I looked for a crystal with a volume per atom of 11.8 Å³, within 0.6 Å³, among 9 crystals that contain aluminium, working through them one at a time with PET-OMAD-S+D3(BJ) in UPET. For every candidate the mean atomic mass was already available, as the table below shows.

```
candidate      structure  mean atomic mass (u)
Al7Sb2As5            R3m                    58
Zn3Al2N4            C2/c                    34
Al2In2SbAs2P          Pm                    73
Al2PN               P3m1                    25
Sc2AlGaN4             Cm                    30
Al2In2SbAs2P          P1                    73
Al4Ga3As6N           R3m                    56
AlGa7In4As6P6         P1                    67
Sc3AlN4             C2/m                    27
```

In earlier results for crystals that contain aluminium, the ones with a higher mean atomic mass mostly have a larger volume per atom too, so I picked candidates with that in mind. I started with Al4Ga3As6N, whose volume per atom came out at 20.3 Å³. Being too high, the result pointed to a crystal with a lower mean atomic mass. That was Sc2AlGaN4 (Cm), at 30 u, with a result of 9.9 Å³. The last two results, joined by a straight line, point to a mean atomic mass of about 35 u. Among the remaining crystals Zn3Al2N4 is closest, with 34 u, and it gave 13.5 Å³. We have now finished three runs without finding a suitable crystal. Taken together, the search rule and the results suggest a mean atomic mass somewhere between 30 u and 34 u, with 11.8 Å³ as the value we were after, but there is no candidate left to try in that range. For reference, the closest value came from Zn3Al2N4, which gave 13.5 Å³.